The share of P replaced by As at which ZnSiP2 (I-42d) reaches a target density

The task is to set the share of P replaced by As so that the density of ZnSiP2 (I-42d) is 4.70 g/cm³, give or take 0.06 g/cm³. We use r2SCAN calculations in the unnamed plane-wave code. Only the following settings are possible for the runs: 0, 25, 50, 75 and 100 %.

The first run is at 75 %. It gives 4.42 g/cm³. This is below the target. We cannot yet tell which way to move. A second run at 50 % gives 4.11 g/cm³. We draw a straight line through the last two results. It meets the target at about 98 %. So we run at 100 %, the closest available setting, and get 4.71 g/cm³. This is within the tolerance, and the search is finished.